Calculations with PBE in GPAW 26.7.0 are used to find the biaxial strain in the (0001) plane that gives SiGe (P3m1) a volume per atom of 22.341 Å³, with a tolerance of 0.040 Å³. Runs are available at -0.8, 0, +0.8 and +1.6 % and at no intermediate or further settings.

Starting at 0 %, the calculated value is 22.063 Å³.

Because stretching a crystal usually gives it more volume, a value that is too low indicates which side to search. The next setting was +1.6 %, and the result was 22.663 Å³.

Drawing a straight line through the last two points puts the target near +0.74 %. The run at +0.8 %, the nearest available setting, gives 22.360 Å³.

This meets the target within the tolerance. The search stops here, with three runs made in total.